### Search among point defects in crystals that contain potassium for a specified maximum gap near the Fermi level

Using GPAW with PBE, the maximum gap near the Fermi level is calculated for candidates from 10 point defects in crystals that contain potassium, one at a time, until one reaches 1.0 eV within 0.1 eV.

The distance to the site's neighbours of each candidate is known from earlier calculations and is listed below.

| candidate | crystal structure | defect | mean distance to neighbours (Å) |
|---|---|---|---|
| K2MnTe2 | Ibam | 25% Sb | 2.668 |
| CsK3Br4 | Im-3m | S-doped, cell of 32 atoms | 3.538 |
| K2NaInP2 | C2/c | Pb-doped, cell of 24 atoms | 2.799 |
| K2Te | antifluorite | I-doped, cell of 24 atoms | 3.757 |
| CsKGaAgF6 | F-43m | Ba-doped, cell of 40 atoms | 2.923 |
| KLiTe | P4/nmm | As-doped, −1% biaxial strain in the (001) plane, cell of 24 atoms | 2.728 |
| KAs4ClO6 | P6/mmm | Si-doped, cell of 36 atoms | 1.674 |
| K2IBr | P4/mmm | S-doped, cell of 32 atoms | 3.529 |
| KO | P-62m | Cl-doped, cell of 36 atoms | 2.913 |
| KNaSe | Pnma | 25% Cd | 2.970 |

Previous results show a tendency, within point defects in crystals that contain potassium, for a larger distance to the site's neighbours to go with a larger maximum gap near the Fermi level. This informs the order in which candidates are examined.

Pb-doped K2NaInP2 is taken first, and its maximum gap near the Fermi level is 0.5 eV.

Since the result is below the target, KNaSe with 25% Cd is chosen next for its larger distance to the site's neighbours of 2.970 Å. Its result is 1.0 eV.

With this the search is complete after two runs: this is the crystal required.